Setting the mean nearest-neighbour distance of C (diamond) by variation of share of C replaced by Si

For C (diamond), the share of C replaced by Si is varied until the mean nearest-neighbour distance comes to 2.1559 Å within 0.0400 Å. Method: PBE, program: GPAW 26.7.0. The available settings are limited to 0, 37.5, 50, 87.5 and 100 %.

Starting at 37.5 %, a value of 1.7458 Å is found. Below target. To learn the direction, 87.5 % is tried next: 2.1416 Å. The value is within the tolerance, and the search was stopped here, after two runs.